We seek the pressure at which Ti2SnPbO6 (P4/mmm) has a volume per atom of 12.296 Å³, to within 0.020 Å³, and determine it with PBE calculations in VASP 6.6.1. For this question the available settings are 0, 1.5, 3 and 4.5 GPa, and the answer must be drawn from among them.

A first calculation at 3 GPa yields 12.150 Å³.

It helps here to recall that pressure lowers the volume per atom. The value obtained so far is too low, so the next run uses 0 GPa, on the side this indicates, and yields 12.351 Å³.

A straight line through the last two runs reaches the target at about 0.8 GPa. The nearest setting available is 1.5 GPa, which gives 12.249 Å³.

The search ends without a setting that meets the tolerance. The neighbouring settings 0 GPa and 1.5 GPa give results on either side of 12.296 Å³, and of these 1.5 GPa comes closest, with 12.249 Å³. Interpolating linearly between them places the target at about 0.8 GPa.